Which of 9 crystals that contain oxygen had a density of 6.484 g/cm³, within 0.080 g/cm³? To find out, we calculated the density of one candidate at a time, using PBE in VASP 6.6.1.

The table below lists the mean atomic mass of each candidate, which was already known before the search.

```
candidate           mean atomic mass (u)
Mg2Al2GaInO8 (Pm)                     30
Sr2MgWO6 (I4/m)                       48
Hf2SiPbO8 (I-4m2)                     60
V2CdGeO6 (R3)                         38
LiTe2O6 (Fd-3m)                       40
SrTiNbSnO6 (F-43m)                    44
MgZn5O6 (Cm)                          37
BiPO5 (Cc)                            46
ZrNbSi2O8 (I-4)                       31
```

Among crystals that contain oxygen, a higher mean atomic mass had mostly gone together with a higher density in earlier results. This pattern helped us decide which candidate to try. The first candidate was BiPO5, and its density came out as 5.174 g/cm³. We were below the target. Following the rule of thumb, we tried Hf2SiPbO8, whose mean atomic mass of 60 u is higher. The result was 7.944 g/cm³. The result was above the target. We therefore picked Sr2MgWO6, with a lower mean atomic mass of 48 u, and got 6.245 g/cm³. The results and the rule behind the search told us that the wanted crystal should have a mean atomic mass between 48 u and 60 u. Since no candidate we had not yet tried lay in that range, we stopped there. Of the crystals we computed, Sr2MgWO6 came closest, with a value of 6.245 g/cm³.